Determination of the biaxial strain in the (110) plane at which Y2ScInN4 (I4/mmm) attains a target band gap

The aim is to find the biaxial strain in the (110) plane at which the band gap of Y2ScInN4 (I4/mmm) equals 0.20 eV to within 0.02 eV. Calculations were performed with revPBE in Quantum ESPRESSO. Structural relaxation was carried out beforehand with PBE. The computed settings are restricted to -2, -1, 0, +1 and +2 %.

The search starts at 0 %, with a result of 0.53 eV.

The value is too high. To determine the direction of change, a second run at -2 % was made, which gives 0.68 eV.

The previous change moved the value away from the target. A run on the opposite side, at +1 %, gives 0.36 eV.

Drawing a straight line through the last two points places the target at about +2.5 %. The run at +2 %, the nearest available setting, gives 0.19 eV.

The result agrees with the target of 0.20 eV within the tolerance, so no further runs were made.